**Searching crystals of space group Imm2 for a target maximum zone-centre phonon frequency without LO shift**

To find which of 13 crystals of space group Imm2 reaches a maximum zone-centre phonon frequency without LO shift of 341.7 cm⁻¹ within 20.0 cm⁻¹, calculations with PBE in the unnamed code are made candidate by candidate.

For each candidate, earlier calculations give the bulk modulus shown in the table.

| candidate | bulk modulus (GPa) |
|---|---|
| TiNb3N4 | 296.2 |
| Zr3Hf3N8 | 209.1 |
| Zr3Sn3N8 | 175.9 |
| GaIn2As2P | 55.4 |
| Nb2AsP | 174.3 |
| YTiAl2O6 | 182.9 |
| ZnCd4Te5 | 36.4 |
| TaNb2CN2 | 291.2 |
| ZnCd4Se5 | 46.5 |
| Al2GaSb2As | 52.1 |
| AlIn2As2P | 58.2 |
| Al2GaP3 | 80.8 |
| AlIn2As2N | 72.1 |

The choice is guided by earlier results for crystals of space group Imm2: in these, a higher bulk modulus mostly comes with a higher maximum zone-centre phonon frequency without LO shift. The search starts with YTiAl2O6, which gives 726.6 cm⁻¹. Too high a result calls for a lower bulk modulus, and ZnCd4Se5, with 46.5 GPa, gives 196.7 cm⁻¹. Taking a straight line through the last two results, a bulk modulus of about 83.8 GPa should meet the target. This makes Al2GaP3, at 80.8 GPa, the next choice, and it gives 430.8 cm⁻¹. A straight line through the last two results puts the target at a bulk modulus of about 67.7 GPa. Of those left, AlIn2As2N comes nearest (72.1 GPa), and it gives 407.6 cm⁻¹. Next, because the value is too high, comes Al2GaSb2As, whose bulk modulus of 52.1 GPa is lower. Its result is 334.5 cm⁻¹. The crystal thus meets the target within the tolerance, and the search ended.